# Adjusting biaxial strain in the (001) plane to reach a target density in TiNb2VSe8 (C2/m)

This search looks for the biaxial strain in the (001) plane that brings the density of TiNb2VSe8 (C2/m) to 5.789 g/cm³ within 0.010 g/cm³. All runs use MACE-MPA-0 in MACE. We can run the calculations at -0.75, 0, +0.75 and +1.5 %, and at no other settings.

The search begins at 0 %, which gives 5.918 g/cm³. The value so far is too high. Because stretching a crystal usually lowers its density, the next run uses +1.5 %, which gives 5.786 g/cm³. That is close enough to 5.789 g/cm³, and the search stops after two runs.